Using PET-MAD-S 1.6+D3(BJ) in UPET, we look for the biaxial strain in the (0001) plane that brings the mean nearest-neighbour distance of W4TeSe7 (P3m1) to 2.5386 Å, within 0.0010 Å. We treat the settings as a discrete list: -3.6, -2.4, -1.2 and 0 %. A run at any value outside this list is not possible.

Our first setting is -2.4 %. It gives 2.5315 Å.

The value so far is too low. Since stretching a crystal usually moves its atoms apart, we move to -1.2 %, which gives 2.5388 Å.

With this value inside the tolerance, the search is complete after two runs.

Interpolating between the runs, we would reach exactly 2.5386 Å at about -1.23 %.